For Co3RuSi3Ge (R3), the density depends on the biaxial strain in the (0001) plane. The aim is to find the setting that gives 8.09 g/cm³ within a tolerance of 0.01 g/cm³, and PBEsol calculations in Quantum ESPRESSO are used for this. Only a limited set of settings is available for the calculations, namely -3, -2, -1 and 0 %.

First, the calculation is carried out at -2 %. The result is 8.00 g/cm³.

The next setting is fixed by the observation that stretching a crystal usually lowers its density. As the present value is too low, the run is made at -3 %. It gives 8.09 g/cm³.

Since this lies within the tolerance, no further run is needed.